Tuning the strain normal to the plane of CoNi3Si8 (Pmmm) through the biaxial strain in the (001) plane

The question was what biaxial strain in the (001) plane brings the strain normal to the plane of CoNi3Si8 (Pmmm) to -1.550 %, give or take 0.200 %. I searched for the answer with PET-OMAD-S in UPET. Any run I do has to be at one of -2, -1, +1 and +2 %, as no other settings are possible.

I began with -2 %, which gave 1.829 %. The value so far was too high. Since a crystal that is stretched in a plane usually gets thinner across it, I knew which side to go to, and the next run at +1 % gave -0.852 %. The last two runs, joined by a straight line, point to about +1.8 %. I went with +2 %, the closest I could do, which gave -1.649 %. That falls within the tolerance, so I did not need further runs. It took three runs in all.